### Searching among antimony-doped crystals for a given change in volume per atom

Here we search 12 antimony-doped crystals for a change in volume per atom of 2.184 %, allowing 0.200 % either way. Every calculation is a PET-OMat-S run in UPET, made for one candidate before moving on.

We begin with the distance to the site's neighbours of each candidate, known from previous calculations and set out below.

```
candidate  crystal structure                      defect  mean distance to neighbours (Å)
PdS                   P4_2/m  Sb-doped, cell of 32 atoms                            2.561
GdPtBi          half-Heusler  Sb-doped, cell of 24 atoms                            2.879
Mg2SeS                  P3m1  Sb-doped, cell of 36 atoms                            2.713
Ni2SiO4               spinel  Sb-doped, cell of 28 atoms                            1.962
Co2NiS4               spinel  Sb-doped, cell of 28 atoms                            2.489
Si5GeN8                 R-3m  Sb-doped, cell of 56 atoms                            2.040
Ge2SnN4                   Cc  Sb-doped, cell of 28 atoms                            2.083
SnPbSeS                 Pmm2  Sb-doped, cell of 32 atoms                            3.083
SiGeSn2                  R3m  Sb-doped, cell of 28 atoms                            2.771
KAlSiO4                 P6_3  Sb-doped, cell of 42 atoms                            1.967
ZrTi3Si8                Amm2  Sb-doped, cell of 36 atoms                            2.736
Si2Ge                   P3m1  Sb-doped, cell of 36 atoms                            2.593
```

Among antimony-doped crystals, a larger distance to the site's neighbours has mostly gone with a smaller change in volume per atom in earlier results, and this guides which candidate to try. The search opens with Sb-doped GdPtBi, which gives -0.676 %. To bring the value up, we move to Sb-doped Co2NiS4, whose distance to the site's neighbours of 2.489 Å is smaller. Its result is 5.943 %. From a linear estimate, a distance to the site's neighbours of about 2.710 Å should hit the target. Of the remaining crystals, Sb-doped Mg2SeS is closest at 2.713 Å, and its result is 1.829 %. The result is below the target. The next candidate should have a smaller distance to the site's neighbours, and Sb-doped Si2Ge, at 2.593 Å, gives 1.414 %. With Sb-doped Si2Ge the value has moved the wrong way, which shows that the distance to the site's neighbours is not the only factor. We carry on with the search. Since the value is too low, we choose Sb-doped PdS, with a smaller distance to the site's neighbours of 2.561 Å, and obtain 2.181 %. So this is the crystal we were seeking, and no further candidates need be examined.